Calculations with PET-MAD-S 1.6 in UPET, made one candidate at a time, are used to find which of 11 crystals of space group P-4m2 reaches a shear modulus of 46.69 GPa, within 2.00 GPa. The volume per atom of every candidate is known from earlier calculations and is listed here.

| candidate | volume per atom (Å³) |
|---|---|
| Cd2PbP2 | 23.298 |
| TiSnC2 | 14.629 |
| Nb5VSn2 | 18.140 |
| WSiC2 | 11.594 |
| AlIrMo6 | 15.248 |
| Mg4Te3S | 30.586 |
| AlGaBi2 | 32.253 |
| NbV5Sn2 | 15.603 |
| GaAlSb2 | 29.245 |
| Hf2CuAuSi4 | 15.874 |
| Ge3C | 16.879 |

Earlier results for crystals of space group P-4m2 show that those with a larger volume per atom mostly have a lower shear modulus, which helps to guide the choice.

The search opens with AlIrMo6, and the result is 107.75 GPa. That is too high, so the next candidate should have a larger volume per atom: Mg4Te3S, with 30.586 Å³. It gives 14.20 GPa. A straight line through the last two points suggests a volume per atom near 25.259 Å³. Of those left, Cd2PbP2 (23.298 Å³) comes closest, and yields 14.00 GPa. The result for Cd2PbP2 is further from the target than before, against the rule of thumb, which means the volume per atom does not tell the whole story. The search goes on regardless. To bring the value up, the next choice has a smaller volume per atom: NbV5Sn2, at 15.603 Å³, giving 47.51 GPa. The search ends with NbV5Sn2, which gives 47.51 GPa and so meets the target, after four runs.